### A search over crystals of space group R-3m for a chosen value of volume per atom

Which of 14 crystals of space group R-3m has a volume per atom of 13.252 Å³, to within 0.900 Å³? We calculate the volume per atom with PBEsol in Quantum ESPRESSO 7.5, one candidate at a time.

Each candidate's mean atomic mass is already available. The table below collects these values.

| candidate | mean atomic mass (u) |
|---|---|
| SrCdF4 | 46 |
| ZnPbSe2 | 108 |
| ZrNbN2 | 53 |
| Hf2HC | 92 |
| Ta7Co6 | 125 |
| CoPd | 83 |
| Bi4Te3 | 174 |
| TiTa2B6 | 53 |
| CaZnTe2 | 90 |
| BaTiF6 | 37 |
| WMoB4 | 54 |
| Ta2Nb2WGe5 | 109 |
| FeCo | 57 |
| SrMgTe2 | 92 |

To choose the next candidate, we use a trend seen in earlier results for crystals of space group R-3m: where the mean atomic mass is higher, the volume per atom is mostly larger as well.

Our first candidate, ZnPbSe2, has a volume per atom of 22.886 Å³.

Too high, then, and so the next candidate should have a lower mean atomic mass. We take FeCo (57 u) and find 10.854 Å³.

We fall short of the target, so the next candidate is CoPd, with a higher mean atomic mass of 83 u. Its result is 12.815 Å³.

The search is finished, since this crystal comes close enough to 13.252 Å³. It took three runs.